**Controlling the minimum direct gap of Cd2GeSnO6 (R3) through the biaxial strain in the (0001) plane**

The aim was to find the biaxial strain in the (0001) plane at which the minimum direct gap of Cd2GeSnO6 (R3) reached 2.390 eV within 0.010 eV. This was determined from HSE06@PBE calculations in GPAW. All crystal structures had been relaxed with PBE before these calculations. The grid of settings comprised 0, +0.8, +1.6 and +2.4 % only.

The first run, at 0 %, gave 2.667 eV. Since the result from the extreme setting used first was too high, all remaining candidates lay on one side of it. The run with +0.8 % followed and yielded 2.588 eV. According to a linear estimate based on the last two runs, the target lay at about +2.81 %. The next run was therefore made at +2.4 %, giving 2.393 eV. This agreed with the target of 2.390 eV within the tolerance, and no more runs were needed after three runs.